Among crystals of two elements, a crystal with a given refractive index

Among 11 crystals of two elements, the aim is to find one with a refractive index of 2.14, within 0.02, by calculating the refractive index with PBEsol in Quantum ESPRESSO 7.5 for one candidate after another. Listed below is the minimum direct gap of each candidate, taken from earlier calculations.

| candidate | minimum direct gap (eV) |
|---|---|
| YCl3 (P6_3/m) | 4.0 |
| LiCl (rock salt) | 6.4 |
| SnF2 (fluorite) | 3.3 |
| BeF2 (rutile) | 9.0 |
| LiBr (rock salt) | 5.0 |
| TiO2 (P6_222) | 3.5 |
| Li2S (antifluorite) | 4.2 |
| CaS (rock salt) | 3.0 |
| GeO2 (P3_121) | 3.4 |
| CsCl (zinc blende) | 4.8 |
| LaBr3 (P6_3/m) | 3.2 |

For crystals of two elements, earlier results indicate that the refractive index is mostly lower where the minimum direct gap is larger. The search uses this as a guide.

1. Calculated first, LiCl gives 1.75.
2. With the result below the target, TiO2 is chosen for its smaller minimum direct gap of 3.5 eV. It gives 1.91.
3. The value falls short, so the choice falls on a smaller minimum direct gap: LaBr3 (3.2 eV) yields 2.15.

The crystal thus meets the target within the tolerance, and the search ended.